### Selection of a crystal with a required transverse speed of sound from crystals that contain sulfur

Which of 13 crystals that contain sulfur has a transverse speed of sound of 1.37 km/s, to within 0.08 km/s? Candidates are calculated one after another with PET-OMAD-S in UPET.

Earlier calculations provide the volume per atom for every candidate, as given in the following table.

<table>
<tr><th>candidate</th><th>volume per atom (Å³)</th></tr>
<tr><td>Sr2SeS (P4/mmm)</td><td>28.2</td></tr>
<tr><td>Li4SeS (P4/mmm)</td><td>16.3</td></tr>
<tr><td>ScS (NiAs type)</td><td>17.4</td></tr>
<tr><td>ZnCd3Hg2Se5S (P3m1)</td><td>26.8</td></tr>
<tr><td>Zn3TeS2 (P3m1)</td><td>22.0</td></tr>
<tr><td>LiYS2 (R-3m)</td><td>19.6</td></tr>
<tr><td>Ta2SbPS2 (Cm)</td><td>18.6</td></tr>
<tr><td>Cd2HgSeS2 (P3m1)</td><td>26.0</td></tr>
<tr><td>YScS2 (P4/mmm)</td><td>18.9</td></tr>
<tr><td>Cd4Se3S (P-4m2)</td><td>27.3</td></tr>
<tr><td>Li2In4Bi2Se3S (C2)</td><td>28.8</td></tr>
<tr><td>Zn5Hg3S8 (Pm)</td><td>21.3</td></tr>
<tr><td>NiS (R3m)</td><td>13.2</td></tr>
</table>

For crystals that contain sulfur, previous results show a tendency for the transverse speed of sound to be lower where the volume per atom is larger. This is used to guide the search. The initial calculation, for Zn3TeS2, returns 2.46 km/s. Too high, so Li2In4Bi2Se3S is tried next, with a larger volume per atom of 28.8 Å³. Its result is 1.42 km/s. The result is within the tolerance, and the search ends with this crystal.